This search looked for the biaxial strain in the (001) plane that gave Ga2SbAs (P-4m2) a maximum zone-centre phonon frequency without LO shift of 245.9 cm⁻¹, within 0.8 cm⁻¹. The maximum zone-centre phonon frequency without LO shift was calculated with LDA, using CP2K 2026.2. We were able to run the calculations at -2.4, -1.2, 0, +1.2 and +2.4 % and at no other settings.

The first setting tried was -2.4 %, and the result was 256.1 cm⁻¹.
Since the first run had been at the end of the available settings and its value was too high, the remaining candidates all lay on one side. Running -1.2 % next gave 251.5 cm⁻¹.
The last two runs, joined by a straight line, pointed to about +0.3 %. Since the nearest available setting was 0 %, the run was made there. It gave 245.5 cm⁻¹.
This was within the tolerance of the target, so the search ended.